This search covers 15 crystals that contain aluminium and targets a minimum direct gap of 3.29 eV within 0.20 eV. The minimum direct gap is calculated for each candidate in turn, with SCAN in VASP. All structures had been relaxed with PBEsol before these calculations.

The candidates and their known mean atomic mass are as follows.

\begin{tabular}{lrr}
\hline
candidate & structure & mean atomic mass (u) \\
\hline
AlIn3As3P & R3m & 78.4 \\
Al4SbAs3 & Cm & 56.8 \\
ScAlIn2O6 & R3 & 39.8 \\
Al2CS & P3m1 & 24.5 \\
Al3In2As3P2 & R3m & 59.7 \\
MgZnAl4Se8 & F-43m & 59.2 \\
AlInS3 & R32 & 47.6 \\
AlGa2In2As5 & Cm & 77.1 \\
YAlO3 & Pnma & 32.8 \\
Al2CdSe4 & spinel & 68.9 \\
ScAlGaN3 & P3m1 & 30.6 \\
Al2Ga3As2P3 & R3m & 50.6 \\
AlBAsN & R3m & 31.7 \\
AlTlF4 & I4/mcm & 51.2 \\
Al2SbP & R3m & 51.7 \\
\hline
\end{tabular}

Earlier results for crystals that contain aluminium show that those with a higher mean atomic mass mostly have a smaller minimum direct gap, which guides our choice among them.

AlInS3 comes first, and its minimum direct gap is 2.36 eV. The result is below the target. Next is YAlO3, with a lower mean atomic mass of 32.8 u, giving 6.39 eV. A straight line through the last two results puts the target at a mean atomic mass of about 44.2 u. The closest remaining candidate is ScAlIn2O6 (39.8 u), which gives 3.15 eV. That matches the target of 3.29 eV, so this is the crystal sought.